Target volume per atom of Ga2SeS2 (P-3m1) and the pressure that yields it

This section determines the pressure that gives Ga2SeS2 (P-3m1) a volume per atom of 21.61 Å³, within 0.05 Å³, from PBE+D3(BJ) calculations in the unnamed code. The available settings are limited to 0, 0.5, 1, 1.5 and 2 GPa.

The first run, at 0 GPa, gives 22.49 Å³. The current value is too high. Since pressure lowers the volume per atom, the next run uses 0.5 GPa and gives 22.16 Å³. A straight line through the last two runs reaches the target at about 1.33 GPa. The nearest available setting is 1.5 GPa, which gives 21.63 Å³. The result meets the target of 21.61 Å³ within the tolerance, so the search stops after three runs.

The table that follows gives each run described above, in chronological order.

```
pressure (GPa),volume per atom (Å³)
0,22.49
0.5,22.16
1.5,21.63
```